The aim is to find, among 12 crystals of four elements, one with a basal-plane lattice thermal conductivity at 300 K of 44 W/(m K) to within 1 W/(m K). Each candidate is calculated in turn with PET-OMAD-S in UPET.

Earlier calculations already provide the Debye temperature for every candidate, listed here.

| candidate | elastic Debye temperature (K) |
|---|---|
| AlGa2In2P5 (R3m) | 351.0 |
| Zn2AlAgSe4 (I-42m) | 249.8 |
| InBSbP (P3m1) | 334.6 |
| In6Sb2AsP3 (P3m1) | 224.6 |
| MgCdSeS (P3m1) | 214.2 |
| Zn3HgSe2S2 (P3m1) | 245.0 |
| AlGaB2N4 (R3m) | 910.5 |
| MgAg2SnS4 (I-42m) | 235.9 |
| MgBeCdS3 (P3m1) | 303.2 |
| AlGa2InAs4 (P-4m2) | 288.9 |
| Sc2GaInN4 (R-3m) | 563.4 |
| Al6SbAs4P (P3m1) | 347.6 |

In earlier results for crystals of four elements, the Debye temperature and the basal-plane lattice thermal conductivity at 300 K mostly rose together, with a higher Debye temperature matching a higher basal-plane lattice thermal conductivity at 300 K. This informs which candidate comes next. Starting with Sc2GaInN4, we obtain 8 W/(m K). Too low. The next choice is AlGaB2N4, whose Debye temperature of 910.5 K is higher, and its result is 44 W/(m K). This crystal falls within the tolerance and is therefore the match. The search took two runs.